The objective was a minimum direct gap of 5.554 eV (tolerance 0.010 eV) for AlN (rock salt), adjusted through the biaxial strain in the (001) plane. Runs were done in VASP with PBE. Only the settings -3, -2, -1 and 0 % were available for runs.

The starting point was 0 %. The result was 5.405 eV.
The search started from an end setting, where the value was found to be too low. This left settings on one side only. -1 % followed and yielded 5.485 eV.
The last two runs, joined by a straight line, indicated about -1.9 %. At -2 %, the closest available, the result was 5.558 eV.
The result met the target of 5.554 eV within the tolerance, so no further runs were made.